The search looks among 8 crystals of space group Pmmm for one with a Fermi velocity of 3.30 ×10⁵ m/s, to within 0.07 ×10⁵ m/s. Candidates are calculated one after the other with PBE in SIESTA.

Earlier calculations provide the volume per atom for all candidates, shown in the table.

\begin{tabular}{lr}
\hline
candidate & volume per atom (Å³) \\
\hline
CoNiPtW & 13.142 \\
MnNiPdPt & 13.941 \\
MnCoNiPd & 12.717 \\
ZrTiSi2 & 16.514 \\
TiPtSi2 & 14.496 \\
CoCu3 & 11.661 \\
CaCuSO & 16.702 \\
CaMnSO & 17.418 \\
\hline
\end{tabular}

For crystals of space group Pmmm, earlier results suggest that the Fermi velocity is mostly higher where the volume per atom is larger. The choice of candidates follows this trend.

The search starts with TiPtSi2, whose Fermi velocity comes out as 4.51 ×10⁵ m/s. That is too high, so a crystal with a smaller volume per atom comes next: CoCu3, whose volume per atom is 11.661 Å³. It gives 3.01 ×10⁵ m/s. A straight line through the last two results puts the target at a volume per atom of about 12.209 Å³. Among the crystals left, MnCoNiPd comes nearest, at 12.717 Å³, and gives 2.87 ×10⁵ m/s. With MnCoNiPd, the value moved the wrong way despite the rule of thumb, showing that the volume per atom alone does not decide the outcome. The search continues from here. To bring the value up, a crystal with a larger volume per atom is chosen: MnNiPdPt, at 13.941 Å³. It gives 3.33 ×10⁵ m/s. With this result the target is met, and the search among the crystals is complete.